### Dependence of the strain normal to the plane of MgZn3O4 (P3m1) on biaxial strain in the (0001) plane

For MgZn3O4 (P3m1), the biaxial strain in the (0001) plane that gives a strain normal to the plane of 1.39 % within 0.20 % is determined with PET-OMat-S, using UPET. Only the settings -1.6, -0.8, +0.8 and +1.6 % are available for runs.

The initial calculation is performed at +1.6 % and yields -1.58 %. Because a crystal that is stretched in a plane usually gets thinner across it, and the value so far is too low, the search was moved to -0.8 %. A value of 0.74 % was found. By linear estimate, the target should be reached at about -1.47 %. The next run is therefore made at -1.6 %, which gives 1.48 %. This is within the tolerance, and the search ends after three runs.